# Dependence of the volume per atom of NiGe (Pnma) on the biaxial strain in the (001) plane

At what biaxial strain in the (001) plane does the volume per atom of NiGe (Pnma) come to 13.03 Å³, within 0.02 Å³? To find out, calculations were run with HSE06 in the unnamed plane-wave code. Calculations are available only at the settings -3, -2, -1 and 0 %.

The first run, at 0 %, gives 13.17 Å³.

At this stage the value was too high. It is known that stretching a crystal usually gives it more volume. The search therefore turned to -1 %, and the result was 13.03 Å³.

Since this value is within the tolerance of the target value, no further runs are needed.